### Finding a crystal with a set minimum direct gap among crystals of space group R-3m

The question in this part is which of 13 crystals of space group R-3m has a minimum direct gap of 1.5 eV, within 0.1 eV, where the minimum direct gap is calculated for one candidate at a time with PBE in CP2K. These calculations start from crystal structures which had been relaxed with r2SCAN beforehand.

The table below lists the known mean atomic mass of all the candidates.

```
candidate  mean atomic mass (u)
MgSiN2                     20.1
MgCdS2                     50.2
CuBiF4                     58.1
MgZnO2                     30.4
KYS2                       48.0
ZnGeO2                     42.5
InP                        72.9
CuBiBr4                    98.7
TaAgN2                     79.2
LiTaN2                     54.0
ZrTiO4                     33.8
TaCuN2                     68.1
CuBiCl4                    69.1
```

The choice of candidates was guided by earlier results for crystals of space group R-3m, which show that those with a higher mean atomic mass mostly have a smaller minimum direct gap.

The first calculation was done for KYS2, and the result is 3.0 eV.

This is too high, so the next candidate should have a higher mean atomic mass: InP, with a mean atomic mass of 72.9 u, which gives 0.6 eV.

According to a straight line through the last two results, a mean atomic mass of about 63.6 u should meet the target. The closest of the remaining crystals is TaCuN2, with 68.1 u, which gives 0.8 eV.

The last two results give a straight line that reaches the target at a mean atomic mass of roughly 51.3 u, and MgCdS2, whose mean atomic mass of 50.2 u is nearest among those left, gives 1.5 eV.

That is within the tolerance, which identifies this crystal as the one being searched for.